The aim here is to identify, among 12 crystals of space group Cmc2_1, a crystal whose maximum zone-centre phonon frequency without LO shift equals 1003.32 cm⁻¹ within 30.00 cm⁻¹. Candidates are calculated one after another with r2SCAN in the unnamed code. The candidates, together with their mean nearest-neighbour distances from earlier calculations, are listed below.

```
candidate  mean nearest-neighbour distance (Å)
Mg2PN3                                  1.7799
Li2SiO3                                 1.7176
Li2GeO3                                 1.8019
MoP2                                    2.2675
LaTaO4                                  2.0209
Cu2SiS3                                 2.1716
Ag2SnTe3                                2.7676
Ag2SiTe3                                2.5960
YTaO4                                   1.9956
LuTaO4                                  1.9893
WP2                                     2.2673
Mg2AsN3                                 1.8747
```

Earlier results for crystals of space group Cmc2_1 show that those with a larger mean nearest-neighbour distance mostly have a lower maximum zone-centre phonon frequency without LO shift, and this guides the choice of candidates. For Li2GeO3, the first candidate, the calculation yields 809.92 cm⁻¹. This result is too low, so a crystal with a smaller mean nearest-neighbour distance is taken next: Li2SiO3, with a mean nearest-neighbour distance of 1.7176 Å. It gives 1036.29 cm⁻¹. A straight line through the preceding two results meets the target at a mean nearest-neighbour distance of approximately 1.7299 Å. The candidate closest to this is Mg2PN3, with 1.7799 Å, and it yields 1002.95 cm⁻¹. The result matches the target of 1003.32 cm⁻¹, so this crystal is the one sought.